Among 10 crystals that contain scandium, which one reaches a band gap of 1.32 eV, within 0.10 eV? Calculations with PBE in Quantum ESPRESSO 7.5 go through them one at a time. From previous calculations, the formation energy of every candidate is known. The table lists them.

```
candidate      structure  formation energy (eV/atom)
ScGa3In4N8            Pm                      -0.277
Sc3Al4GaN8          R-3m                      -1.247
YSc2InN4          I4/mmm                      -1.240
MgSc4HfIn2O12         C2                      -2.800
Y3ScO6                R3                      -3.527
Sc3FeC4             Immm                      -0.506
Y2ScAlN4            P2/m                      -1.460
ScTaO4              Cmmm                      -3.143
ScTaC2              R-3m                      -0.760
ScNbNi2               Pm                      -0.293
```

Among crystals that contain scandium, a higher formation energy has mostly gone with a smaller band gap in earlier results. That is used here to pick candidates. For the first candidate, ScNbNi2, the calculated band gap is 0.00 eV. That is too low, so a crystal with a lower formation energy is next: Sc3Al4GaN8, whose formation energy is -1.247 eV/atom. It gives 1.36 eV. This crystal fits the target, and the search ends here.